### Which strain along [111] under uniaxial stress brings LiMg2Ag (Heusler) to the wanted Fermi velocity?

Our target is a Fermi velocity of 10.925 ×10⁵ m/s for LiMg2Ag (Heusler), within 0.006 ×10⁵ m/s. We vary the strain along [111] under uniaxial stress and calculate each setting with r2SCAN in GPAW. We restrict the search to -0.75, 0, +0.75 and +1.5 %, since the setup allows runs at these settings only.

The first run, at 0 %, gives 11.035 ×10⁵ m/s.

Too high so far. To learn which way to go, we add a run at +1.5 %, which gives 10.927 ×10⁵ m/s. This is within the tolerance, so the search ends.